### Finding the strain along [0001] under uniaxial stress that gives GaBO3 (R-3c) a chosen isotopically pure lattice thermal conductivity at 300 K

At which strain along [0001] under uniaxial stress does the isotopically pure lattice thermal conductivity at 300 K of GaBO3 (R-3c) reach 17.2 W/(m K), within 0.2 W/(m K)? Calculations with PET-MAD-S 1.6 in UPET 0.3.1 answer this. Calculations are available only at -1.6, -0.8, 0, +0.8 and +1.6 %.

At 0 %, the first run gives 16.2 W/(m K). A second run is needed to find the direction, as the value is too low. At -1.6 % it gives 18.1 W/(m K). Through the last two results, a straight line meets the target at about -0.84 %, so the next run is at -0.8 %. It gives 17.2 W/(m K). That is close enough to 17.2 W/(m K). The search needed three runs in all.